Which pressure gives ZrO2 (P4_2/nmc) a density of 6.121 g/cm³, to within 0.010 g/cm³? Calculations with PET-OMat-S+D3(BJ) in UPET 0.3.1 are used to find out. Consider only 0, 2.5, 5 and 7.5 GPa, since runs at any other setting are not possible here.

Start with 0 GPa. The result is 6.031 g/cm³. With the value too low, the next setting is chosen on the side indicated by the fact that pressure raises the density. This is 5 GPa, and the result is 6.196 g/cm³. From the last two runs, a linear estimate gives 2.7 GPa. The run at the nearest setting, 2.5 GPa, yields 6.116 g/cm³. The value 6.116 g/cm³ at 2.5 GPa satisfies the condition. The search ends after three runs.